Which of the films that contain lanthanum comes closest to the wanted electron affinity

Among 12 films that contain lanthanum, one is sought whose electron affinity equals 1.260 eV to within 0.080 eV. Candidates are calculated one by one with HSE06@PBE in GPAW. The geometries come from an earlier relaxation with r2SCAN.

The table lists the band gap of each candidate, taken from earlier calculations.

```
candidate        crystal structure    film  band gap (eV)
LaAsTe(010)                   Pnma   8.3 Å            1.3
CaLaAlO4(100)                 I4mm   5.6 Å            3.4
LaHS(100)                   P4/nmm  12.2 Å            1.7
LaTaO4(010)                   P2/c  11.3 Å            6.0
LaSO(110)                     Cmce   5.4 Å            3.2
NaLaTe2(10-10)                R-3m   6.6 Å            2.2
NaLaO2(11-20)                 R-3m   5.4 Å            3.1
LaTaSiGeO8(100)              I-4m2   3.5 Å            3.9
LaOF(0001)                    R-3m   6.7 Å            5.8
LaCl3(0001)                 P6_3/m   6.6 Å            6.5
La2O3(0001)                  P-3m1  12.1 Å            5.6
LaLuO3(11-20)                 P3m1   5.6 Å            4.0
```

For films that contain lanthanum, earlier results indicate that the electron affinity is mostly smaller where the band gap is larger. This serves as a guide.

Starting with LaOF(0001), the result is 0.903 eV.

Since the value is too low, the search moves to a smaller band gap. La2O3(0001), with 5.6 eV, gives 1.032 eV.

This is too low, so a crystal with a smaller band gap is next: LaTaSiGeO8(100), with 3.9 eV. It gives 3.953 eV.

The value lies above the target. Next comes LaLuO3(11-20), which has a larger band gap, namely 4.0 eV, and gives 1.286 eV.

LaLuO3(11-20) gives 1.286 eV and satisfies the requirement. In total, four runs were made.